# Selecting from crystals that contain zinc by formation energy

Out of 12 crystals that contain zinc, one with a formation energy of -2.140 eV/atom is sought, within 0.070 eV/atom. Each candidate is calculated in turn with r2SCAN+D4 in the unnamed code. The mean atomic mass of every candidate is known beforehand:

```
candidate           mean atomic mass (u)
ZnBe3TeSe2S (Cm)                   51.25
ZnS (R3m)                          48.72
ZnSb2 (Pa-3)                      102.97
Zn5SeS4 (R3m)                      53.41
Zn5CdSe6 (P3m1)                    76.09
ZnS (wurtzite)                     48.72
InGaZnO4 (Imma)                    44.85
Zn2AlAgO4 (I-42m)                  41.20
Zn2GaNO2 (Cmc2_1)                  41.08
ZnCdTe2 (Pmc2_1)                  108.25
Zn2AlCuTe4 (I-42m)                 91.46
ZnAlGaO4 (Imma)                    32.30
```

Earlier results for crystals that contain zinc show that those with a higher mean atomic mass mostly have a higher formation energy. This guides the choice of the next candidate.

1. The search starts with ZnS (R3m), which gives -1.041 eV/atom.
2. Too high. The search moves to a lower mean atomic mass and takes ZnAlGaO4 (32.30 u). Its result is -2.496 eV/atom.
3. Joining the last two results by a straight line suggests a mean atomic mass of about 36.32 u. Zn2GaNO2, at 41.08 u, is the nearest remaining candidate and gives -1.338 eV/atom.

The search ends without a match. Based on the results so far and the rule that guided the search, the wanted crystal should have a mean atomic mass between 32.30 u and 41.08 u. None of the untried candidates falls in that range. The closest result was that of ZnAlGaO4, at -2.496 eV/atom.